### Crystals of space group R3m with a desired minimum direct gap

LDA calculations in VASP 6.6.1, one candidate at a time, are used to find which of 9 crystals of space group R3m reaches a minimum direct gap of 0.206 eV within 0.050 eV.

Previously calculated mean nearest-neighbour distances of the candidates are given below.

| candidate | mean nearest-neighbour distance (Å) |
|---|---|
| Y2AlGa2N5 | 2.19 |
| Ga4AsP3 | 2.34 |
| PbTiO3 | 1.99 |
| GeC | 1.98 |
| Mg3BeHg3Te7 | 2.70 |
| GaBSbAs | 2.24 |
| ZrHfNi2Sn2 | 2.59 |
| GaAlAs2 | 2.44 |
| Sc3AlInN5 | 2.18 |

Among crystals of space group R3m, a larger mean nearest-neighbour distance has mostly gone with a smaller minimum direct gap in earlier results, and this guides the search. GaBSbAs is tried first, with a minimum direct gap of 0.817 eV. The result exceeds the target. Next is GaAlAs2, with a larger mean nearest-neighbour distance of 2.44 Å, which yields 0.853 eV. Against the rule of thumb, the value for GaAlAs2 moved away from the target. The mean nearest-neighbour distance is therefore only a partial guide, and the search proceeds. Since the value lies above the target, we turn to ZrHfNi2Sn2, whose mean nearest-neighbour distance is larger at 2.59 Å. It gives 0.905 eV. The step to ZrHfNi2Sn2 went the wrong way, showing that the mean nearest-neighbour distance is not all that counts. We continue. Since the value lies above the target, we turn to Mg3BeHg3Te7, whose mean nearest-neighbour distance is larger at 2.70 Å. It gives 0.233 eV. This crystal fulfils the requirement, and the search is complete after four runs.